## Which of the crystals of space group P-6 has the Young's modulus we need

I went looking among 10 crystals of space group P-6 for one with a Young's modulus of 20.76 GPa (tolerance 5.00 GPa), running SevenNet with SevenNet-0 on one candidate after another. Here is the volume per atom for each candidate, taken from earlier calculations:

| candidate | volume per atom (Å³) |
|---|---|
| HfTaVN3 | 11.35 |
| Hf3Co3SiGe2 | 14.99 |
| Ba2MgS3 | 38.89 |
| Ta2Co12P7 | 11.40 |
| ZrTaVN3 | 11.43 |
| Ba2ZnS3 | 37.68 |
| TiTaVN3 | 10.77 |
| Ti3Co3Si2Ge | 13.22 |
| Ta2VN3 | 11.01 |
| MgCdPt4 | 16.47 |

From what we already know about crystals of space group P-6, a lower Young's modulus usually comes with a larger volume per atom. That guided the next pick.

I began with Ta2Co12P7 and found a Young's modulus of 131.67 GPa.

The result exceeded the target, and a candidate with a larger volume per atom was chosen, Ba2ZnS3 at 37.68 Å³. This gave 23.30 GPa.

That makes this the crystal I was after, matching 20.76 GPa closely enough.